The task is to identify, among 14 crystals that contain molybdenum, a crystal whose formation energy equals -0.5670 eV/atom within 0.0800 eV/atom. Calculations are performed with PBEsol in Quantum ESPRESSO for one candidate at a time. The table below gives, for each candidate, the mean nearest-neighbour distance obtained in earlier calculations.

| candidate | structure | mean nearest-neighbour distance (Å) |
|---|---|---|
| Nb2WMo | Cmmm | 2.7589 |
| Ba2CaMoO6 | Fm-3m | 2.1581 |
| Zr2HfMoN4 | Cm | 2.2301 |
| CsMoF3 | cubic perovskite | 2.4053 |
| VMo2N | P6_3/mmc | 2.2497 |
| AgMo3 | Pm-3n | 2.5646 |
| Mo3Sn | P6_3/mmc | 2.7216 |
| NbMo3C2N2 | P3m1 | 2.1695 |
| Hf2MoN3 | I4/mmm | 2.1635 |
| Al3Mo2 | I4/mmm | 2.6354 |
| NiMoPb2O6 | Fm-3m | 2.0993 |
| WMoSO9 | P2/m | 1.7576 |
| NbVMo2Se8 | P2/m | 2.4808 |
| MoO2 | I4_1/amd | 1.9965 |

Earlier results for crystals that contain molybdenum show that those with a larger mean nearest-neighbour distance mostly also have a higher formation energy, and this guides the choice of the next candidate. The calculation for NiMoPb2O6, the first candidate, yields -1.4134 eV/atom. To raise the value toward the target, a crystal with a larger mean nearest-neighbour distance is chosen next: CsMoF3, at 2.4053 Å, which gives -1.8630 eV/atom. The result for CsMoF3 moved away from the target, contrary to the rule of thumb, so the mean nearest-neighbour distance is evidently not the only factor. The search continues nonetheless. Because the last result is too low, we move to Nb2WMo, whose mean nearest-neighbour distance of 2.7589 Å is larger. The calculation yields -0.0721 eV/atom. The straight line through the last two results hits the target near 2.6612 Å in mean nearest-neighbour distance. Of the crystals left, Al3Mo2 is nearest, with 2.6354 Å. It comes out at -0.0856 eV/atom. Because the last result is too high, we move to NbVMo2Se8, whose mean nearest-neighbour distance of 2.4808 Å is smaller. The calculation yields -0.5221 eV/atom. This crystal thus meets the target within the tolerance, which concludes the search after five runs.